A target mean nearest-neighbour distance among crystals of space group Pmmn

Using PBE in the unnamed plane-wave code, we calculate the mean nearest-neighbour distance of 13 crystals of space group Pmmn one at a time until one comes to 1.915 Å, within 0.030 Å.

The mean atomic mass is already known for every candidate and is listed below.

<table>
<tr><th>candidate</th><th>mean atomic mass (u)</th></tr>
<tr><td>HfNbN2</td><td>74.9</td></tr>
<tr><td>HfTiN2</td><td>63.6</td></tr>
<tr><td>Cu3Sn</td><td>77.3</td></tr>
<tr><td>NiSi</td><td>43.4</td></tr>
<tr><td>HfTiO4</td><td>48.4</td></tr>
<tr><td>SrLaPd4Ge4</td><td>94.3</td></tr>
<tr><td>Hf2SiC</td><td>99.3</td></tr>
<tr><td>MgCo2O4</td><td>29.5</td></tr>
<tr><td>CoCu2O3</td><td>39.0</td></tr>
<tr><td>CdCo2O4</td><td>42.0</td></tr>
<tr><td>NaSbSe2</td><td>75.7</td></tr>
<tr><td>ZrHfO4</td><td>55.6</td></tr>
<tr><td>HfSnO4</td><td>60.2</td></tr>
</table>

For crystals of space group Pmmn, previous results suggest that the mean nearest-neighbour distance is mostly larger where the mean atomic mass is higher. The choice is guided by this.

Our first choice is CdCo2O4. Its mean nearest-neighbour distance is 1.958 Å. The value exceeds the target, so we turn to a crystal with a lower mean atomic mass. For CoCu2O3, at 39.0 u, the result is 1.940 Å. So this crystal is the answer, matching 1.915 Å closely enough.